# Search over strain along [0001] under uniaxial stress for a target mean nearest-neighbour distance in YScN2 (P3m1)

At which strain along [0001] under uniaxial stress does the mean nearest-neighbour distance of YScN2 (P3m1) come to 2.3550 Å, within 0.0010 Å? The question was answered with PBE calculations carried out in Quantum ESPRESSO 7.5. Runs are available at 0, +1, +2 and +3 % and at no other settings, which means the setting in question can only be one of these.

The first run, at +3 %, gives 2.3581 Å.

It is known that stretching a crystal usually moves its atoms apart. With the current value too high, this pointed the search toward +2 %, and the run there gave 2.3526 Å. Here the search stops short of success: the target 2.3550 Å lies between the results for +2 % and +3 %, with no setting in between, and neither result is within the tolerance. The closer one is +2 %, at 2.3526 Å, and linear interpolation suggests about +2.4 %.